Using SevenNet-l3i5+D3(BJ) in SevenNet 0.13.0, we search for the biaxial strain in the (100) plane that gives Ga8Se5S3 (Cm) a mean nearest-neighbour distance of 2.386 Å, within a tolerance of 0.001 Å. Only the settings -3.6, -2.4, -1.2 and 0 % can actually be computed here.

A first run at 0 % comes out at 2.397 Å. So far the result is too high. We know that stretching a crystal usually moves its atoms apart. That points us to -1.2 %, and this run gives 2.386 Å. That is within the tolerance, so the search ends here after two runs.